# Band gap across crystals that contain cadmium: finding a suitable candidate

The task is to find which of 10 crystals that contain cadmium has a band gap of 1.185 eV, within 0.100 eV. The band gap is computed with PBEsol in GPAW, one candidate at a time. For each candidate we already have the formation energy from previous calculations, as listed here:

| candidate | formation energy (eV/atom) |
|---|---|
| ZnCdTe2 (I4/mcm) | 0.076 |
| Cs2CdTe2O6 (R-3m) | −1.370 |
| Be3Cd3SeS5 (Cm) | −0.726 |
| CdCu2SnSe2S2 (C2) | −0.388 |
| CdNiHg2Pb2 (R-3m) | 0.099 |
| MgZn2CdS4 (Cm) | −0.914 |
| ZnCd2SeS2 (I-4m2) | −0.651 |
| Zn2CdSeS2 (Imm2) | −0.704 |
| Li6CdBr8 (Fm-3m) | −1.543 |
| CaCd9Co2 (P6/mmm) | 0.063 |

Among crystals that contain cadmium, a higher formation energy has mostly gone with a smaller band gap in earlier results, and this guides which candidate to try next.

Run 1: Li6CdBr8, giving 3.199 eV. To bring the value down toward the target, we try a higher formation energy. ZnCd2SeS2, at −0.651 eV/atom, gives 0.946 eV. According to a straight line through the two most recent results, the target corresponds to a formation energy of about −0.746 eV/atom. The candidate closest to this value is Be3Cd3SeS5, with −0.726 eV/atom, and it produces 1.788 eV. Since the value is too high, the next choice is Zn2CdSeS2, whose formation energy of −0.704 eV/atom is higher. It yields 1.159 eV. This crystal falls within the tolerance of the target, so the search ends with it.